**Selection among crystals of space group P6/mmm by shear modulus**

Among 9 crystals of space group P6/mmm, we seek one with a shear modulus of 139 GPa within 6 GPa. The shear modulus is calculated for one candidate at a time with PET-OMAD-S in UPET. Earlier calculations provide the volume per atom for every candidate, as summarised in the following table.

| candidate | volume per atom (Å³) |
|---|---|
| HfAl3B8 | 8.838 |
| YB2 | 11.829 |
| NbMoB4 | 8.838 |
| SrLaGe4 | 24.066 |
| TaMo2B6 | 8.751 |
| TaB2 | 9.035 |
| TaAl2 | 15.939 |
| HfBe5 | 10.055 |
| SrGa2 | 25.020 |

The choice of the next candidate is informed by earlier results for crystals of space group P6/mmm, in which the shear modulus tends to be lower where the volume per atom is larger.

We begin with NbMoB4, for which the shear modulus comes out as 176 GPa.

This result is too high, so a crystal with a larger volume per atom is chosen next: YB2, with a volume per atom of 11.829 Å³. It gives 140 GPa.

This crystal is therefore the one sought, and the search ends after two runs.